Which of 9 crystals of space group R-3m has a transverse speed of sound of 2.28 km/s, within a tolerance of 0.06 km/s? To answer this, the transverse speed of sound is computed for each candidate in turn with SevenNet-0 in SevenNet. The table below gives the mean atomic mass, known in advance, for every candidate.

```
candidate	mean atomic mass (u)
BaPbF6	57.31
BaZrN2	64.14
Mg4ZnO5	24.26
FePd	81.13
GdScTe2	114.35
Mg6ZnS7	31.12
Co2RhIr	103.25
Fe2NiPt	91.37
Ni4N	49.76
```

For crystals of space group R-3m, the transverse speed of sound has been found in most cases to decrease as the mean atomic mass increases, which informs the selection of the next candidate.

The search begins with Co2RhIr, for which the calculation gives 2.17 km/s.

This result is too low, so a crystal with a lower mean atomic mass is taken next: Fe2NiPt, whose mean atomic mass is 91.37 u. It gives 1.83 km/s.

The result for Fe2NiPt moved away from the target, contrary to the rule of thumb, which shows that the mean atomic mass does not determine the outcome alone. The search continues nonetheless. Since the value falls short of the target, the search turns to a crystal with a lower mean atomic mass, namely FePd (81.13 u). The result is 2.25 km/s.

This crystal thus satisfies the condition of the search, which ends here.